### CsPbBr3 (cubic perovskite): reaching a target band gap by varying the shear strain between [001] and [110]

For CsPbBr3 (cubic perovskite), the shear strain between [001] and [110] is changed until the band gap comes to 1.42 eV, within 0.01 eV. Method: PBEsol. Program: Quantum ESPRESSO. Runs are available only at 0, +1.8, +3.6 and +5.4 %.

First run: 0 %, giving 1.45 eV. The first run sat at an extreme setting and came out too high. That leaves settings on one side only. +1.8 % is next. It gives 1.42 eV. The run at +1.8 % gives 1.42 eV, which meets the target. Total: two runs.